Screening of crystals of four elements by minimum direct gap

Which of 12 crystals of four elements has a minimum direct gap of 3.251 eV, within 0.100 eV? The minimum direct gap is calculated with TASK in GPAW for one candidate at a time. The crystal structures used in these calculations had previously been relaxed with PBEsol.

The candidates and their known mean atomic mass are listed in the table below.

```
candidate,mean atomic mass (u)
Cd2HgSeS2 (Imm2),94.75
HfTiPb2O6 (P4mm),73.68
Zr2HfTiSe8 (Amm2),86.71
TiZn2SiO6 (R3),30.27
Zr2HfSnO8 (I-42m),50.64
ZnCd2SeS2 (Imm2),72.22
CdSnSeS (R3m),85.54
ZrHf2TiO8 (I-42m),52.01
BeCd2SeS2 (Imm2),62.82
YScAlN3 (Imm2),33.81
Li2BiSbO6 (R3),44.06
Cd2WMoO8 (P2),52.72
```

Within crystals of four elements, earlier results link a higher mean atomic mass to a smaller value of minimum direct gap in most cases. The candidates are chosen accordingly.

The search starts with BeCd2SeS2, whose minimum direct gap comes out as 3.101 eV.

The result lies below the target. The search therefore moves to ZrHf2TiO8, whose mean atomic mass is lower at 52.01 u, and obtains 4.455 eV.

This result is too high, so the next candidate has a higher mean atomic mass: Cd2WMoO8, with 52.72 u. It gives 3.191 eV.

With this result the search for a crystal matching 3.251 eV is complete.